The volume per atom of crystals of space group Imm2 that contain tin and a search for a target value

The task is to find which of 11 crystals of space group Imm2 that contain tin comes to a volume per atom of 25.28 Å³, allowing 0.50 Å³. The candidates are calculated with PBEsol in the unnamed plane-wave code, one at a time. Each candidate's mean atomic mass is known in advance and appears in the table below.

| candidate | mean atomic mass (u) |
|---|---|
| Mg2Cd2SiSnO8 | 39.16 |
| Si5Ge7Sn2 | 63.30 |
| Be4SnSe4S | 50.27 |
| Ge5Sn | 80.31 |
| TaSi2SnC2 | 63.31 |
| CuAuSn2 | 124.48 |
| Ge4Sn | 81.85 |
| Hf2GeSnO8 | 56.36 |
| SiGe2SnO8 | 35.00 |
| Si2GeSn2 | 73.24 |
| Si5Ge3Sn2 | 59.57 |

Previous results for crystals of space group Imm2 that contain tin indicate that the volume per atom is mostly larger where the mean atomic mass is higher. This relation guided the search.

Starting with Si5Ge3Sn2, the volume per atom comes out as 23.42 Å³.

The result lies below the target, so TaSi2SnC2 is tried next, as its mean atomic mass is higher (63.31 u). It gives 14.50 Å³.

The result for TaSi2SnC2 does not follow the rule of thumb and lies further from the target. This means that other things besides the mean atomic mass play a part, and the search goes on. Since the result is below the target, a crystal with a higher mean atomic mass is chosen next. This is Ge4Sn, whose mean atomic mass is 81.85 u, and it gives 25.06 Å³.

The result is within the tolerance, which means this crystal is the answer, found after three runs.